### The biaxial strain in the (001) plane at which Mg3Zn3Cd2O8 (Cm) reaches a target density

Runs with SevenNet-0 in SevenNet 0.13.0 are used to find the biaxial strain in the (001) plane at which Mg3Zn3Cd2O8 (Cm) has a density of 4.871 g/cm³, to within 0.006 g/cm³. Calculations are available only at the following settings: -1.6, -0.8, 0, +0.8 and +1.6 %.

The first run, at 0 %, gives 4.807 g/cm³. It is known that stretching a crystal usually lowers its density. With the current value too low, the next run therefore uses -0.8 % and returns 4.838 g/cm³. On a straight line through the two latest runs, the target falls at about -1.65 %. At -1.6 %, the nearest setting, the value is 4.872 g/cm³. This is within the tolerance, and the search ends after three runs.